Finding the biaxial strain in the (10-10) plane at which BaAg2S2 (P-3m1) reaches a target minimum direct gap

We want the biaxial strain in the (10-10) plane at which BaAg2S2 (P-3m1) has a minimum direct gap of 0.632 eV. A tolerance of 0.008 eV is allowed. The runs use PBEsol in VASP. Runs are possible only at -3, -1.5, 0, +1.5 and +3 %.

We start at 0 %. The result is 0.792 eV. The result lies above the target. To see which way to move, we run at +1.5 %. The value there is 0.715 eV.

Draw a straight line through the last two points. It hits the target near +3.1 %. The next run is at +3 % and gives 0.637 eV. Close enough. The search stops after three runs.